The task is set for SiGe3 (P3m1). At which biaxial strain in the (0001) plane does its minimum direct gap come to 0.20 eV, within 0.02 eV? Calculations with LDA in CP2K 2026.2 are used to answer this. Calculations can be carried out at -1.5, -0.75, 0 and +0.75 %, and at no other settings.

At 0 %, a first value of 0.33 eV is obtained. This is too high. From one run, the direction is not known. So a second run is made at −1.5 %. It gives 0.54 eV. From a linear estimate, the target is expected near +0.93 %. So +0.75 % is used, as the closest setting. The result is 0.21 eV. This lies within the tolerance of the target. The search is finished after three runs.